Our task is to find the share of Co replaced by Ir at which Co4C (Pm-3m) has a formation energy of 0.221 eV/atom, within 0.020 eV/atom. Calculations with PET-OMat-S, run in UPET, will answer it. The choice is restricted to 0, 25, 50, 75 and 100 %, since these are the only settings at which a run can be made.

The search opens with a run at 0 %, which gives 0.187 eV/atom. An extreme setting was used first, and it produced a value below what we want. The search can only go one way from there. The next run, with 50 %, gives 0.381 eV/atom. The target is caught between 0 % and 50 %. A run at 25 %, in between, gives 0.273 eV/atom. Here the search cannot succeed. The target of 0.221 eV/atom falls between the results for the adjacent settings 0 % and 25 %, and neither is within the tolerance. The nearer result belongs to 0 % and is 0.187 eV/atom. A straight-line estimate puts the target at about 10 %.